We want to know at which pressure the Poisson's ratio of PbS (rock salt) comes to 0.285, give or take 0.001. The calculations were done with PBEsol in VASP. I should say that runs are possible at 0, 1, 2 and 3 GPa and at nothing in between.

The first run, at 1 GPa, gave 0.275. This is below the target, but a single run doesn't show which way to move. A second run at 0 GPa gave 0.268. Going by a straight line through the last two points, the target should be reached near 2.4 GPa. The nearest available setting, 2 GPa, gave 0.285. That meets the target within the tolerance, so there was no need to go further. In all, the search used three runs.